## Matching a wanted transverse speed of sound within crystals of space group C2

We seek a crystal among 10 crystals of space group C2 with a transverse speed of sound of 3.05 km/s, within 0.06 km/s. The transverse speed of sound is computed for one candidate at a time. The calculations use r2SCAN in the unnamed code. Each candidate's volume per atom was calculated before. The values are listed here.

\begin{tabular}{lr}
\hline
candidate & volume per atom (Å³) \\
\hline
Zn2Ge2Sb3P & 26.06 \\
MgGa2Te2Se2 & 29.11 \\
In2Cu2Te3S & 27.80 \\
Zn2Ge2SbP3 & 21.80 \\
In2Ag2SeS3 & 25.41 \\
Ge2CO6 & 11.09 \\
In2Cu2SeS3 & 22.00 \\
In2Au2SeS3 & 25.53 \\
Ge3SnSe8 & 29.34 \\
Li2In4Bi2Se3S & 29.37 \\
\hline
\end{tabular}

We limit the rule to crystals of space group C2. For these, earlier results show that a larger volume per atom mostly means a lower transverse speed of sound. The next candidate is chosen accordingly.

The first calculation is for Ge2CO6. It yields 3.25 km/s. The result lies above the target. So we move to a larger volume per atom. Zn2Ge2SbP3, with 21.80 Å³, gives 3.19 km/s. This is too high. So a crystal with a larger volume per atom comes next. That is In2Cu2SeS3, with a volume per atom of 22.00 Å³. It gives 2.29 km/s. Final step: no candidate qualifies. The results so far call for a volume per atom between 21.80 Å³ and 22.00 Å³. The search rule points to the same range. None of the candidates not yet tried lies there. Of all three runs, the closest result was 3.19 km/s, for Zn2Ge2SbP3.